Among 9 crystals of space group P-31m, we look for one whose density is 9.457 g/cm³, to within 0.300 g/cm³. Each candidate is calculated separately with r2SCAN, using the unnamed plane-wave code. Each candidate comes with a known mean atomic mass, listed here.

| candidate | mean atomic mass (u) |
|---|---|
| Ti6O | 43 |
| Cr2N | 39 |
| Ag2Pd7 | 107 |
| BaRu2O6 | 48 |
| Sc6O | 41 |
| Ni2Cu7 | 62 |
| Ni2Rh7 | 93 |
| SrSb2O6 | 47 |
| HfW5N6 | 98 |

Among crystals of space group P-31m, a higher mean atomic mass has mostly gone together with a higher density in earlier results. This helps us decide which candidate to try next.

1. For BaRu2O6, the first crystal we calculate, the density is 5.438 g/cm³.
2. That lies below the target, so we look for a higher mean atomic mass. The choice is Ni2Cu7, whose mean atomic mass is 62 u, and the result is 9.301 g/cm³.

Since this falls within the tolerance, this crystal is the answer, found after two runs.